Search over biaxial strain in the (010) plane for a target band gap in NaHO (Pbcm)

At which biaxial strain in the (010) plane does the band gap of NaHO (Pbcm) reach 3.331 eV, within 0.008 eV? Calculations with PBEsol in VASP answer this question. Only the following settings are available for the runs: -0.75, 0, +0.75 and +1.5 %.

With the first setting, 0 %, the value is 3.397 eV.

Since the value is too high and the direction is not yet known, a second run follows at +1.5 %, giving 3.287 eV.

A straight line through the last two runs reaches the target at about +0.90 %. The nearest available setting is +0.75 %, which gives 3.335 eV.

The target of 3.331 eV is met within the tolerance, and no further runs are needed.